There are 11 crystals that contain fluorine to choose from. We look for one with a minimum direct gap of 10.35 eV, within 0.30 eV, calculating one candidate at a time with G0W0@PBE in VASP. The structures used here come from an earlier relaxation with PBEsol.

For each candidate, the mean atomic mass is known in advance, as listed below.

```
candidate                  mean atomic mass (u)
KBe2BO3F2 (R32)                              17
NaF (rock salt)                              21
AgHF2 (R-3m)                                 37
ZnCdF4 (Cmmm)                                42
CaCdF4 (Cmmm)                                38
NaAsF6 (Fm-3m)                               26
NaLi2F3 (Immm)                               16
CsPbF3 (cubic perovskite)                    79
Li2SnF6 (P-31m)                              27
Li3Cl2F (I4/mmm)                             18
SrCaF4 (P4/mmm)                              34
```

Among crystals that contain fluorine, a higher mean atomic mass has in earlier results mostly gone together with a smaller minimum direct gap. The search draws on this tendency. We begin with CaCdF4, which gives 7.82 eV. Too low a result points to a crystal with a lower mean atomic mass. The choice is NaF, with 21 u. It yields 10.64 eV. With this result the target is met within the tolerance. This crystal is the answer, and the search took two runs.